This part records a search among 13 films with (100) faces for a minimum direct gap of 4.38 eV, within 0.10 eV. Each candidate was calculated on its own with LDA in VASP.

Each candidate's mean nearest-neighbour distance is known from earlier calculations and is given in the following table.

```
candidate         crystal structure                     film  mean nearest-neighbour distance (Å)
NaAg2SbS4(100)                I-42m                    6.1 Å                                2.384
ScIn3Te2S2(100)                   –    8 Å, S at the surface                                2.741
AlGa3O6(100)                      –  12 Å, Al at the surface                                1.841
Zr2TeSO2(100)                  P2_1                    5.8 Å                                2.193
GaIn2P3(100)                   Imm2                    8.0 Å                                2.387
CO2(100)                   P4_12_12                    8.0 Å                                1.305
GaInSb2(100)                 Pmn2_1                    8.8 Å                                2.654
ScIn3Te2Se2(100)                  –   8 Å, Se at the surface                                2.809
In3AsP2(100)                   Imm2                    4.2 Å                                2.486
Li3AlGa2O6(100)                C2/m                   12.9 Å                                1.919
SnO2(100)                  I4_1/amd                    8.0 Å                                1.998
Li2HfO3(100)                   C2/m                   18.7 Å                                1.966
MgGeN2(100)                  Pna2_1                   10.9 Å                                1.853
```

In my earlier results for films with (100) faces, those with a larger mean nearest-neighbour distance mostly have a smaller minimum direct gap. I used this to guide the choice, but only within films with (100) faces.

1. For the first candidate, GaInSb2(100), I obtained 1.16 eV.
2. That is too low, so I moved to a crystal with a smaller mean nearest-neighbour distance: AlGa3O6(100), at 1.841 Å. It gave 2.74 eV.
3. Since the result was too low, the next candidate needed a smaller mean nearest-neighbour distance. I chose CO2(100), with 1.305 Å, and got 4.35 eV.

CO2(100) gives 4.35 eV, close enough to 4.38 eV. In total I needed three runs.